We looked for a crystal among 11 crystals of space group P4/mbm whose density is 3.262 g/cm³, within 0.300 g/cm³, calculating one candidate at a time using r2SCAN in the unnamed plane-wave code. The table below gives the mean atomic mass of each candidate, which is known beforehand.

```json
[
  {"candidate": "Sc2AlSi2", "mean atomic mass (u)": 34.61},
  {"candidate": "LiHg2Si2", "mean atomic mass (u)": 92.86},
  {"candidate": "LuB2C2", "mean atomic mass (u)": 44.12},
  {"candidate": "Zr2TaGe2", "mean atomic mass (u)": 101.73},
  {"candidate": "Hf2In5", "mean atomic mass (u)": 133.01},
  {"candidate": "V3B2", "mean atomic mass (u)": 34.89},
  {"candidate": "Hf3C2", "mean atomic mass (u)": 111.90},
  {"candidate": "BaSe3", "mean atomic mass (u)": 93.56},
  {"candidate": "Zr2NbSi2", "mean atomic mass (u)": 66.30},
  {"candidate": "Nb3B2", "mean atomic mass (u)": 60.07},
  {"candidate": "Ta3B2", "mean atomic mass (u)": 112.89}
]
```

Earlier results for crystals of space group P4/mbm show that those with a higher mean atomic mass mostly have a higher density. This guides the choice of the next candidate. Starting with BaSe3, the calculated density is 5.684 g/cm³. Since the value is too high, the next candidate should have a lower mean atomic mass. That is Zr2NbSi2, at 66.30 u, and it yields 6.202 g/cm³. The result for Zr2NbSi2 moved away from the target, against the rule of thumb, so the mean atomic mass is not all that matters. The search continues. Since the value is too high, the next candidate should have a lower mean atomic mass. That is V3B2, at 34.89 u, and it yields 5.928 g/cm³. Too high, so we looked for a lower mean atomic mass. The choice is Sc2AlSi2, whose mean atomic mass is 34.61 u, and the result is 3.316 g/cm³. This crystal meets the target of 3.262 g/cm³ and is the one we wanted. The search took four runs.